Calculations with PET-MAD-S 1.6 in UPET 0.3.1 determine the share of Cd replaced by Zn at which the volume per atom of CdTe (zinc blende) comes to 33.610 Å³, within 0.300 Å³. The choice of setting is restricted to 0, 25, 50, 75 and 100 %.

At 50 %, the first result is 31.711 Å³. Too low. One run gives no direction, so a second is made at 100 %: 28.535 Å³. A linear estimate from the last two runs puts the target near 20 %. The closest setting available is 25 %, which gives 33.405 Å³. The result is within the tolerance, so the search stops here, after three runs.